We search for the biaxial strain in the (100) plane that brings the volume per atom of Ni3Cu2AgSn2 (Cmmm) to 14.57 Å³ within 0.01 Å³, using PBE in the unnamed code. The setup permits calculations at -0.8, 0, +0.8 and +1.6 % and at no other settings.

The search begins at 0 %, which gives 14.48 Å³.

The current result is too low, and stretching a crystal usually gives it more volume. The search therefore tries +0.8 % next and obtains 14.56 Å³.

This lies within the tolerance around the target of 14.57 Å³, so the search stops after two runs.